This search determines the biaxial strain in the (0001) plane that brings the minimum direct gap of Al2O3 (R-3c) to 5.60 eV (tolerance 0.03 eV). Each run is a WC calculation in FLEUR MaX-R8.1. Crystal structures were taken from earlier PBEsol relaxations. Runs are available only at 0, +0.75, +1.5 and +2.25 %.

Run 1 at 0 %: 6.05 eV. A run at one limit of the range gave a value that is too high. The search can only move inward from there. Next comes +0.75 %, with a result of 5.82 eV. A linear estimate from the last two runs puts the target near +1.47 %. The closest setting available is +1.5 %, and it yields 5.59 eV. This is within the tolerance, and the search ends.